## Matching a wanted effective electron mass within crystals that contain lead: a computational search

This search covers 10 crystals that contain lead and targets an effective electron mass of 0.50 mₑ within 0.01 mₑ. The effective electron mass is calculated for each candidate in turn, with TASK in GPAW 26.7.0. Structural relaxation was done separately, with PBEsol. Earlier calculations give the minimum direct gap of each candidate, listed below.

| candidate | structure | minimum direct gap (eV) |
|---|---|---|
| LiPbBr3 | cubic perovskite | 2.7 |
| BaSn2PbO6 | Imm2 | 3.0 |
| Pb2SeS | P3m1 | 2.2 |
| ZnPbSe2 | R3m | 2.5 |
| PbS | rock salt | 1.3 |
| Si4GePb | Imm2 | 0.4 |
| SiGePbN4 | I2_12_12_1 | 1.3 |
| Ba2TiPbO6 | Fm-3m | 2.3 |
| CsPbBr3 | cubic perovskite | 2.8 |
| HfTiPb2O6 | Fm-3m | 3.5 |

We are guided by a trend from earlier results for crystals that contain lead: a larger minimum direct gap mostly comes with a larger effective electron mass. Starting with PbS, we obtain an effective electron mass of 0.21 mₑ. The result is below the target. Next is ZnPbSe2, with a larger minimum direct gap of 2.5 eV, giving 0.50 mₑ. This is the crystal we were after, which completes the search.